The target is a longitudinal speed of sound of 3.907 km/s for AgBr (rock salt), within 0.040 km/s. We calculate with PET-OMAD-S in UPET 0.3.1 to locate the share of Ag replaced by Li that gives it. Runs are available at 0, 25, 75 and 100 % and at no other setting.

At 75 %, the first calculation yields 3.543 km/s. The result is too low. One point does not fix the direction, so we test 0 %, which yields 3.044 km/s. This step goes in the wrong direction. We switch to 100 %, on the opposite side, and obtain 3.894 km/s. That meets the target of 3.907 km/s within the tolerance, and the search stops after three runs.

The following table records all runs of this study in the sequence in which we perform them.

\begin{tabular}{lr}
\hline
share replaced (\%) & longitudinal speed of sound (km/s) \\
\hline
75 & 3.543 \\
0 & 3.044 \\
100 & 3.894 \\
\hline
\end{tabular}